Using GPAW 26.7.0 with PBE, we locate the strain along [001] under uniaxial stress at which CaB6 (Pm-3m) reaches a volume per atom of 10.05 Å³ to within 0.01 Å³. The available settings are limited to -2.25, -1.5, -0.75 and 0 %.

We start at −2.25 % and obtain 9.98 Å³. We know that stretching a crystal usually gives it more volume. As the present value is too low, the search continues with −1.5 % and obtains 10.05 Å³. This satisfies the tolerance, and the search concludes.